The task is to find the biaxial strain in the (010) plane at which the volume per atom of AlGa2InP4 (Cm) reaches 22.306 Å³, within 0.060 Å³. This is answered by calculations with GFN1-xTB in tblite. Runs are possible at -2, -1, 0, +1 and +2 %, and at no intermediate or other setting.

A first run is made at 0 %. It gives 22.884 Å³.

The current value is too high. It is known that stretching a crystal usually gives it more volume, so the search continues with -2 %, which yields 22.316 Å³. This is within the tolerance, and the search ends here.